Finding the right biaxial strain in the (001) plane for a chosen mean nearest-neighbour distance in SrRuO3 (Imma)

The question here is which biaxial strain in the (001) plane brings the mean nearest-neighbour distance of SrRuO3 (Imma) to 2.097 Å, within 0.001 Å. We answer it with MACE-MPA-0 calculations in MACE. The choice is limited to the settings that can actually be calculated, namely -3, -2, -1 and 0 %.

The search opens at 0 %, with a result of 2.108 Å. The value so far is too high. Since stretching a crystal usually moves its atoms apart, the next setting to try is -1 %, which gives 2.102 Å.

A linear estimate from the last two runs points to about -1.8 %. The nearest setting we can use is -2 %, and it gives 2.097 Å. That is within the tolerance, so the search ends here after three runs.